V (bcc): setting the mean nearest-neighbour distance by adjusting the thickness of a film with (110) faces

You wanted to know what thickness of a film with (110) faces brings the mean nearest-neighbour distance of V (bcc) to 2.504 Å, give or take 0.006 Å. I ran PBEsol calculations in Quantum ESPRESSO 7.5 to find out. We can run at 4.2, 8.4, 12.6 and 16.7 Å, but not at anything in between or beyond those.

Starting at 12.6 Å, I obtained 2.492 Å. Since the result is below the target and one run says nothing about the direction, I ran a second calculation at 8.4 Å, which came to 2.457 Å. The result got worse rather than better, so I tried the opposite direction with a run at 16.7 Å, which gave 2.508 Å. That falls within the tolerance, so no further runs were needed.